The question here is at which pressure the volume per atom of BaNaTiBiO6 (F-43m) reaches 12.408 Å³, to within 0.040 Å³. We answer it with LDA calculations in the unnamed plane-wave code. Keep in mind that the search is limited to the settings 0, 3, 6 and 12 GPa, because runs can only be carried out at these.

A first run at 0 GPa returns 12.818 Å³. The result so far is too high. Since pressure lowers the volume per atom, the next setting should lie on the side that corrects this, so we ran 3 GPa, which gave 12.594 Å³. Drawing a straight line through the last two results, we expect the target near 5.5 GPa. We take the closest setting we can, 6 GPa, and get 12.390 Å³. The value is within the tolerance, which completes the search after three runs.